ZnTe (zinc blende): solving for the shear strain between [110] and [001] at a wanted band gap

For ZnTe (zinc blende), I searched for the shear strain between [110] and [001] that gives a band gap of 2.175 eV within 0.009 eV, using HSE06 in VASP 6.6.1. All calculations use structures relaxed previously with r2SCAN. Only 0, +1.5, +3 and +4.5 % can be run, and nothing in between.

First run, at +3 %: 2.122 eV.

That is too low, and one run does not show which direction helps, so I ran +1.5 % as well: 2.179 eV.

This meets the target within the tolerance. Total: two runs.

Interpolated between the runs, 2.175 eV exactly corresponds to about +1.61 %.